**Si2GeO6 (C222): finding the right pressure for a target lattice parameter b**

At which pressure does the lattice parameter b of Si2GeO6 (C222) come to 8.942 Å, give or take 0.030 Å? We answer this with PBEsol runs in VASP 6.6.1. The available settings are limited to 0, 3, 6 and 12 GPa, and the answer must be sought among these.

At 0 GPa the first run comes out at 9.049 Å.

6 GPa is the next setting to try, since the current value is too high and pressure usually shortens the lattice parameters. It comes out at 8.793 Å.

From a straight line through the two latest results, the target should be near 2.5 GPa. At 3 GPa, the closest option, the result is 8.928 Å.

This falls within the tolerance of the target, and the search ends after three runs.